Calculations with PBEsol in VASP are made for one candidate at a time, to find which of 8 crystals of two elements has a density of 9.01 g/cm³ within 0.20 g/cm³. Values of the mean atomic mass are known for all candidates and are summarised below.

| candidate | structure | mean atomic mass (u) |
|---|---|---|
| SiGe2 | I4_1/amd | 57.8 |
| SnBi | I-4m2 | 163.8 |
| Mg5Cd | P-62m | 39.0 |
| LuPd | CsCl type | 140.7 |
| GeO2 | rutile | 34.9 |
| KN2 | I4/mmm | 22.4 |
| SrSi2 | I4_1/amd | 47.9 |
| SbS2 | C2/c | 62.0 |

It is known from earlier results for crystals of two elements that the density is mostly higher when the mean atomic mass is higher. The search is directed accordingly.

The first candidate is SiGe2, for which a density of 4.42 g/cm³ is obtained. The value lies below the target. The next candidate, SnBi, has a higher mean atomic mass (163.8 u) and yields 9.07 g/cm³. The target value of 9.01 g/cm³ is reached with this crystal, after two runs in total.